## Screening crystals that contain ruthenium by mean nearest-neighbour distance

We look for a crystal among 13 crystals that contain ruthenium with a mean nearest-neighbour distance of 2.17 Å, to within 0.02 Å. Each candidate is calculated separately, using PBEsol in Quantum ESPRESSO.

The following table gives the known mean atomic mass of each candidate.

\begin{tabular}{lrr}
\hline
candidate & structure & mean atomic mass (u) \\
\hline
CoNiRu & Cm & 72.9 \\
BaRuO3 & cubic perovskite & 57.3 \\
Ru3Si & Fm-3m & 82.8 \\
CuRu3 & P-6m2 & 91.7 \\
TaNbRu2 & P4/mmm & 119.0 \\
ZrRuN2 & R-3m & 55.1 \\
ZrRu & CsCl type & 96.1 \\
Ga3NiRu2 & P-3m1 & 78.3 \\
VRu & CsCl type & 76.0 \\
Ba2RuO4 & I4/mmm & 62.8 \\
NbAlRu6 & P4/mmm & 90.8 \\
IrRu2 & CdI2 type & 131.5 \\
TiCuRu2 & P4/mmm & 78.4 \\
\hline
\end{tabular}

In earlier results for crystals that contain ruthenium, the mean nearest-neighbour distance has mostly been larger where the mean atomic mass is higher, so the mean atomic mass serves as a guide for picking candidates. First up is IrRu2, with a result of 2.64 Å. Too high, so we choose a lower mean atomic mass. The next candidate is Ru3Si (82.8 u), which gives 2.58 Å. Since the value is too high, we pick ZrRuN2, whose mean atomic mass is lower at 55.1 u. The calculation gives 2.17 Å. This is the crystal the search was looking for.